Using PBE in VASP 6.6.1, I look for the biaxial strain in the (001) plane at which BaMnSb2 (I4/mmm) reaches a mean nearest-neighbour distance of 3.074 Å, within 0.002 Å. Runs are available at -2.4, -1.2, 0, +1.2 and +2.4 % and at no other settings.

At 0 %, the result is 3.061 Å.

So far the result is too low. Because stretching a crystal usually moves its atoms apart, the next run used +2.4 %. It gives 3.073 Å. This meets the target within the tolerance, which ends the search after two runs.